Germanium-doped crystals that contain oxygen screened for a given change in volume per atom

It is to be determined which of 12 germanium-doped crystals that contain oxygen reaches a change in volume per atom of 0.9 %, with a tolerance of 0.1 %. The calculations are run one candidate at a time in SevenNet, with SevenNet-0.

From earlier calculations, the following values of distance to the site's neighbours are available for the candidates:

```
candidate  crystal structure                      defect  mean distance to neighbours (Å)
In2O3                   R-3c  Ge-doped, cell of 30 atoms                            2.007
CsPH2O4               P2_1/m  Ge-doped, cell of 32 atoms                            1.770
Na2CdSiO4             C222_1  Ge-doped, cell of 32 atoms                            1.782
ScPO4               I4_1/amd  Ge-doped, cell of 36 atoms                            1.750
AlInO3                   R3c  Ge-doped, cell of 40 atoms                            1.983
Al2NiO4               spinel  Ge-doped, cell of 56 atoms                            1.933
Fe2SiO4               spinel  Ge-doped, cell of 28 atoms                            1.795
AlCuSi2O6               C2/c  Ge-doped, cell of 40 atoms                            1.792
TaNbAl2O8                 Cm  Ge-doped, cell of 36 atoms                            1.928
Ga3InO6                   R3  Ge-doped, cell of 40 atoms                            1.980
LaSc2RuO6                 R3  Ge-doped, cell of 40 atoms                            1.972
La2AlGaO6                R-3  Ge-doped, cell of 40 atoms                            1.933
```

The candidates were chosen with the help of a trend seen in earlier results for germanium-doped crystals that contain oxygen: where the distance to the site's neighbours is larger, the change in volume per atom is mostly smaller.

The search is started with Ge-doped La2AlGaO6. Its change in volume per atom is found to be -0.4 %.

Too low a value is found, so the search moves to a smaller distance to the site's neighbours. For Ge-doped Fe2SiO4, with 1.795 Å, 1.9 % is obtained.

With the result above the target, Ge-doped TaNbAl2O8 is calculated next, as its distance to the site's neighbours of 1.928 Å is larger. This yields 0.4 %.

Search outcome: no match. According to the guiding rule and the values computed so far, the wanted crystal should have a distance to the site's neighbours in the range 1.795 Å to 1.928 Å. No candidate left untested falls within this range. The closest value, 0.4 %, was given by Ge-doped TaNbAl2O8.